We want a crystal with an effective hole mass of 0.66 mₑ, within 0.02 mₑ, from a list of 13 crystals that contain antimony. Method: WC, program: FLEUR, one candidate per run. The crystal structures were relaxed beforehand with PBEsol.

Earlier calculations give the band gap for all candidates, collected in this table.

<table>
<tr><th>candidate</th><th>structure</th><th>band gap (eV)</th></tr>
<tr><td>Al3Sb2As</td><td>P3m1</td><td>0.38</td></tr>
<tr><td>SrCaMg4Sb4</td><td>C2/m</td><td>0.81</td></tr>
<tr><td>Na3Sb</td><td>P6_3/mmc</td><td>0.44</td></tr>
<tr><td>AlSb</td><td>zinc blende</td><td>1.13</td></tr>
<tr><td>B12SbP</td><td>R3m</td><td>2.55</td></tr>
<tr><td>NaLi2Sb</td><td>P6_3mc</td><td>0.80</td></tr>
<tr><td>B2SbAs</td><td>R3m</td><td>0.61</td></tr>
<tr><td>Al2GaSbP2</td><td>Imm2</td><td>0.67</td></tr>
<tr><td>AlGa2SbP2</td><td>I-4m2</td><td>0.45</td></tr>
<tr><td>Al2SbP</td><td>P-4m2</td><td>0.55</td></tr>
<tr><td>Li2TaSbO6</td><td>R3</td><td>3.14</td></tr>
<tr><td>NaLi2Sb</td><td>Heusler</td><td>0.72</td></tr>
<tr><td>InAlSb2</td><td>P-4m2</td><td>0.45</td></tr>
</table>

For crystals that contain antimony, past results show band gap and effective hole mass mostly rising together: a larger band gap, a larger effective hole mass. That steers the search.

1. Starting with SrCaMg4Sb4: 0.22 mₑ.
2. Too low, so we chose AlSb, with a larger band gap of 1.13 eV. It gives 0.17 mₑ.
3. The result for AlSb goes against the guide, so there is more at play than band gap. We keep going. Since the value is too low, we move to a larger band gap. The candidate is B12SbP (2.55 eV), which gives 0.66 mₑ.

This one fits 0.66 mₑ within the tolerance, so the search ends here after three runs.